This search seeks the biaxial strain in the (001) plane at which the density of ZrHf3Si4 (Pm) equals 9.004 g/cm³ within 0.030 g/cm³, computed with PBE in CP2K. Calculations are available only at -2.4, -1.2, 0, +1.2 and +2.4 %.

A first calculation at 0 % yields 8.867 g/cm³.

With the value too low, the next step follows from physics: stretching a crystal usually lowers its density. Hence −1.2 %, giving 8.994 g/cm³.

The result lies within tolerance, so the search stops after two runs.